This section searches 14 crystals with the rock-salt structure for a bulk modulus of 95 GPa, within 10 GPa. Each candidate is calculated in turn with PET-OMAD-S in UPET 0.3.1. Earlier calculations give the mean nearest-neighbour distance for every candidate. They are listed below.

```
candidate,mean nearest-neighbour distance (Å)
SiGe,2.585
TaN,2.187
MgSe,2.723
SrO,2.562
PbTe,3.220
BN,1.741
LiBr,2.705
CdO,2.349
TaP,2.508
CsF,2.973
CsCl,3.445
LiH,1.983
GaN,2.111
AlN,2.024
```

For crystals with the rock-salt structure, earlier results link mean nearest-neighbour distance and bulk modulus. A higher value of one mostly comes with a lower value of the other. The choice of candidates follows this. Candidate 1 is TaN, with a bulk modulus of 374 GPa. The target is lower than this. A larger mean nearest-neighbour distance is needed. PbTe, with 3.220 Å, yields 40 GPa. By a straight line through the last two points, the target lies near a mean nearest-neighbour distance of 3.050 Å. Of the candidates left, CsF is closest, with 2.973 Å. It yields 26 GPa. The result for CsF departs from the expected trend. The mean nearest-neighbour distance does not account for everything. Further candidates follow. To bring the result up, LiBr is calculated next, with a smaller mean nearest-neighbour distance of 2.705 Å. It gives 30 GPa. This is below the target. The next crystal is TaP, whose mean nearest-neighbour distance of 2.508 Å is smaller. It gives 195 GPa. A linear estimate from the last two results gives a mean nearest-neighbour distance of about 2.627 Å. The closest remaining candidate is SiGe, with 2.585 Å. Its result is 89 GPa. The target of 95 GPa is reached within the tolerance. This crystal is the answer, found after six runs.